Among 11 sheets that contain phosphorus, one with an ionisation energy of 5.77 eV, within 0.05 eV, is sought. Calculations use PBE in VASP 6.6.1, for one candidate at a time. A separate relaxation with PBEsol gave the crystal structures used here. Earlier calculations provide the band gap for each candidate, as listed in the table.

| candidate | band gap (eV) |
|---|---|
| SbP | 0.268 |
| AsP | 0.580 |
| CdSnP2S6 | 1.860 |
| CoPS4 | 0.813 |
| SiP | 1.853 |
| PbP | 0.654 |
| GeP | 1.658 |
| MnGeP2Se6 | 0.570 |
| MnGeP2S6 | 0.866 |
| CrPS4 | 0.706 |
| AlPS4 | 2.131 |

The choice follows a trend seen in earlier results for sheets that contain phosphorus. Those with a larger band gap mostly have a higher ionisation energy. PbP is calculated first. It gives 5.32 eV. Too low. The next candidate should have a larger band gap. MnGeP2S6, at 0.866 eV, gives 5.38 eV. This is too low. So a crystal with a larger band gap is next: GeP, with a band gap of 1.658 eV. It gives 5.60 eV. This lies below the target. We therefore try SiP, whose band gap is larger, at 1.853 eV. Its result is 5.76 eV. This meets the target of 5.77 eV, so the search ends here.